Finding the biaxial strain in the (0001) plane that gives WTe2 (P6_3/mmc) the wanted volume per atom

For WTe2 (P6_3/mmc) we search for the biaxial strain in the (0001) plane that gives a volume per atom of 23.891 Å³ within 0.090 Å³. Each run is a PBE+rVV10L calculation in VASP. Runs are possible only at -4.5, -3, -1.5 and 0 %.

Starting point: 0 %, which gives 25.540 Å³. The current result is too high. It helps to recall that stretching a crystal usually gives it more volume. Following that, we moved to -1.5 %, with a result of 24.963 Å³.

Drawing a straight line through the last two points puts the target near -4.3 %. So we go to -4.5 %, which gives 23.835 Å³. This is within the tolerance, and the search is complete after three runs.